Among 11 point defects in crystals that contain gallium, we look for one with a maximum gap near the Fermi level of 3.05 eV, within 0.10 eV. Each candidate is calculated in turn with PBEsol in Quantum ESPRESSO.

Previous calculations supply the following values of distance to the site's neighbours:

| candidate | crystal structure | defect | mean distance to neighbours (Å) |
|---|---|---|---|
| Al2GaF9 | Cmmm | Cl-doped, cell of 24 atoms | 2.18 |
| Y2AlGaN4 | P2/m | Ti-doped, cell of 32 atoms | 2.15 |
| AlGaInP3 | Imm2 | Ge-doped, cell of 30 atoms | 2.51 |
| GaHO2 | Pnma | 12.5% Pb | 2.28 |
| AlGa5N6 | Cm | P-doped, cell of 36 atoms | 2.21 |
| ScAl2GaN4 | P3m1 | Mg-doped, cell of 32 atoms | 2.07 |
| AlGa3P4 | P3m1 | 8.33% Si | 2.29 |
| GaAlN2 | P3m1 | 12.5% Pb | 2.21 |
| Ga4In2As5P | Pmm2 | Zn-doped, cell of 24 atoms | 2.41 |
| Ga4As3P | Cm | 25% Si | 2.39 |
| AlGaAsP | Fmm2 | 25% Ni | 2.24 |

Within point defects in crystals that contain gallium, earlier results link a larger distance to the site's neighbours to a smaller maximum gap near the Fermi level in most cases. This points the search to the next candidate.

For Ge-doped AlGaInP3, calculated first, the result is 1.09 eV. Since the value falls short of the target, AlGa3P4 with 8.33% Si follows, with a smaller distance to the site's neighbours of 2.29 Å. It yields 0.94 eV. The calculation for AlGa3P4 with 8.33% Si moved away from the target. The distance to the site's neighbours is therefore not the only guide, but the search goes on. To raise the result, we choose Mg-doped ScAl2GaN4, whose distance to the site's neighbours of 2.07 Å is smaller. The calculation gives 2.98 eV. With a value this close to the target of 3.05 eV, this crystal is the answer, found after three runs.